Which pressure gives AlP (zinc blende) a density of 2.265 g/cm³, within 0.009 g/cm³? Calculations with GFN1-xTB in tblite 0.8.0 will tell us. The runs available to us cover 0, 1.5, 3 and 6 GPa, and nothing in between.

Our first run is at 3 GPa, and it returns 2.328 g/cm³.

So far the result is too high. We know that pressure raises the density. That points us to 0 GPa, which comes out at 2.239 g/cm³.

If the change were linear, the target would be at about 0.9 GPa. Nearest to that is 1.5 GPa, and the run there gives 2.285 g/cm³.

No available setting works. The target of 2.265 g/cm³ lies between the results for 0 GPa and 1.5 GPa, two neighbouring settings, yet both miss the tolerance. Of the two, 1.5 GPa is closest with 2.285 g/cm³. Drawing a line between them, we would hit the target near 0.8 GPa.

All the runs just described are collected below, in the order they were carried out.

| pressure (GPa) | density (g/cm³) |
|---|---|
| 3 | 2.328 |
| 0 | 2.239 |
| 1.5 | 2.285 |